The aim of this search is to find the pressure at which the Fermi velocity of BaPbNCl (Pmm2) reaches 3.91 ×10⁵ m/s, within 0.04 ×10⁵ m/s. Each setting is checked by a calculation with r2SCAN in VASP. Runs are possible only at the following settings: 0, 1.5, 3, 4.5 and 6 GPa.

The first run, at 0 GPa, gives 3.64 ×10⁵ m/s.

With the starting setting at the edge of what is available and its result below the target, the search can only proceed in one direction. It moves to 1.5 GPa, where the calculation returns 3.89 ×10⁵ m/s.

This result lies within the tolerance around the target of 3.91 ×10⁵ m/s, so the search stops here after two runs.